Screening of crystals that contain sodium for a target band gap

The task was to find which of 12 crystals that contain sodium has a band gap of 7.024 eV, within 0.300 eV. The band gap was calculated for one candidate at a time with GLLB-SC in GPAW. Before these calculations, all structures were relaxed with PBE. The table below gives the known mean atomic mass for every candidate.

\begin{tabular}{lr}
\hline
candidate & mean atomic mass (u) \\
\hline
NaNO3 (R32) & 17.00 \\
Na3Li3Bi2 (P3m1) & 63.47 \\
NaAuF4 (I4/mcm) & 49.33 \\
NaBiO2 (P6\_3/mmc) & 65.99 \\
NaMgAs (P4/nmm) & 40.74 \\
NaLi3C2O6 (C2/m) & 13.65 \\
NaCuO2 (C2/m) & 29.63 \\
Na2LiBr2Cl (P3m1) & 41.36 \\
Na2OsO4 (P-62m) & 42.89 \\
Na2TaNbO6 (R3) & 41.58 \\
Na2BrCl (R-3m) & 40.33 \\
NaHO (Cmcm) & 13.33 \\
\hline
\end{tabular}

Previous results for crystals that contain sodium had shown that a higher mean atomic mass was mostly accompanied by a smaller band gap, and the next pick was based on this. Run one was done for NaNO3 and gave 5.448 eV. Since the value fell short of the target, NaHO was chosen for its lower mean atomic mass of 13.33 u. The result was 6.847 eV. The requirement was met, and no further crystals were examined.